**Finding a crystal with a set volume per atom among crystals that contain gallium**

This part of the report searches 12 crystals that contain gallium for one with a volume per atom of 21.24 Å³, within 0.60 Å³, and the volume per atom of each candidate is calculated in turn with PET-OMat-S in UPET 0.3.1. Since the mean atomic mass is already available for every candidate, it is given in the following table.

| candidate | structure | mean atomic mass (u) |
|---|---|---|
| Ga3In3As5N | Pm | 79 |
| AlGaFe4O8 | F-43m | 32 |
| GaAs | zinc blende | 72 |
| Mn3Ga | Fm-3m | 59 |
| GaCdCuS3 | Cm | 57 |
| GaPO4 | P3_121 | 27 |
| Ga3Sn | Cm | 82 |
| Ga2CoCu | Heusler | 65 |
| AlGa4Sb3As2 | R3m | 82 |
| Ga5As3P2 | Imm2 | 64 |
| Al2Ga2PN3 | I-42m | 33 |
| Ga2Tl2Te3Se | Cmcm | 126 |

Among crystals that contain gallium, previous results suggest that when the mean atomic mass is higher, the volume per atom is mostly larger too, so this relation was used to select candidates.

The first candidate is Ga2Tl2Te3Se, whose volume per atom comes out as 31.43 Å³. This is too high, so the next candidate should have a lower mean atomic mass: Ga3Sn, with a mean atomic mass of 82 u, which gives 23.09 Å³. A linear estimate from the last two results places the target near a mean atomic mass of 72 u. Among the candidates left, GaAs is closest at 72 u, and its result is 23.83 Å³. This does not fit the rule of thumb, since the result for GaAs is further from the target, which means that more than the mean atomic mass is involved, and the search continues. Because the last result is too high, Ga5As3P2 was taken next, as its mean atomic mass of 64 u is lower, and the calculation gives 22.58 Å³. A straight line through the last two results puts the target at a mean atomic mass of about 55 u. Of the remaining candidates, GaCdCuS3 comes closest with 57 u, and it gives 21.26 Å³. Finally, GaCdCuS3 gives 21.26 Å³, meeting the target of 21.24 Å³ after five runs.